## Looking through crystals of space group I-42m for a wanted minimum direct gap

Using r2SCAN in the unnamed plane-wave code, calculate the minimum direct gap of 12 crystals of space group I-42m one by one until one comes to 1.27 eV within 0.20 eV.

From previous calculations, the formation energy of each candidate is as follows.

```
candidate,formation energy (eV/atom)
LuScAl2O6,-3.456
CdAg2SnTe4,-0.268
LaYGa2O6,-2.929
KMg2GaS4,-1.379
Zr3HfS8,-1.593
BaCaTi2O6,-3.381
BeAl2SiAs4,-0.440
NaGa2CuTe4,-0.450
ScGaCu2S4,-1.045
Mg2AlAgTe4,-0.745
NaZn2AlTe4,-0.650
ZrHf3O8,-3.745
```

Within crystals of space group I-42m, earlier results suggest that a higher formation energy mostly means a smaller minimum direct gap. Candidates picked with that in mind.

For CdAg2SnTe4, taken first, the calculated minimum direct gap is 0.15 eV. The value is too low, so the next pick has a lower formation energy. ScGaCu2S4, with -1.045 eV/atom, gives 1.38 eV. Search finished with ScGaCu2S4, at 1.38 eV, after two runs.